We want to know at which pressure the Grüneisen parameter of NaBr (rock salt) comes to 1.401, allowing 0.010 either way. PBEsol calculations in Quantum ESPRESSO 7.5 will tell us. You can only run the calculation at the following settings: 0, 2, 4 and 6 GPa.

Our first run is at 4 GPa. The result is 1.466. That is too high. One run does not show which way to go, so the second run is at 0 GPa. It gives 1.690.

The linear estimate from the last two runs is about 5.2 GPa. Of the available settings, 6 GPa is nearest. It gives 1.396. The run at 6 GPa gives 1.396 and so meets the target. We needed three runs to get here.